**Finding the pressure that gives TaNbC2 (P-6m2) a target mean nearest-neighbour distance**

Here the goal is a mean nearest-neighbour distance of 2.14 Å for TaNbC2 (P-6m2), to within 0.01 Å, by adjusting the pressure. I did the calculations with PBE in CP2K 2026.2. The only settings I can do runs at are 0, 5, 10 and 20 GPa.

First I tried 20 GPa. That gives 2.08 Å.

So far the value is too low. We know that pressure usually brings the atoms closer together, so the next setting I tried was 10 GPa. It gave 2.11 Å.

The straight line through the last two results hits the target around 0.0 GPa. The closest setting is 0 GPa, and that gives 2.14 Å.

That meets the target within the tolerance, after three runs.